### Screening of crystals of space group C2/m for a chosen shear modulus

The aim is to identify, among 8 crystals of space group C2/m, one with a shear modulus of 15.82 GPa (within 0.70 GPa), calculating candidates one after another with rev-vdW-DF2 in CP2K.

Earlier calculations provide the mean nearest-neighbour distance of each candidate, as given in the table below.

| candidate | mean nearest-neighbour distance (Å) |
|---|---|
| GeSeS | 2.5056 |
| CdPbS2 | 2.7468 |
| PtSnSe3S | 2.5331 |
| InSe | 2.7184 |
| PbSe | 2.8653 |
| PtReS4 | 2.3970 |
| PtMoSe4 | 2.5572 |
| PtMoS4 | 2.4199 |

The choice of candidates was guided by earlier results for crystals of space group C2/m, in which those with a larger mean nearest-neighbour distance mostly show a lower shear modulus.

1. To begin, PtReS4 is taken, giving a shear modulus of 35.86 GPa.
2. The value lies above the target. The search therefore moves to CdPbS2, whose mean nearest-neighbour distance of 2.7468 Å is larger, and obtains 27.35 GPa.
3. Too high. A crystal with a larger mean nearest-neighbour distance is chosen, PbSe (2.8653 Å), and gives 12.59 GPa.

Based on the results so far and the rule guiding the search, the sought crystal should have a mean nearest-neighbour distance between 2.7468 Å and 2.8653 Å. None of the untried candidates falls in this interval, so the search ended without a match after three runs. The closest result was that of PbSe, at 12.59 GPa.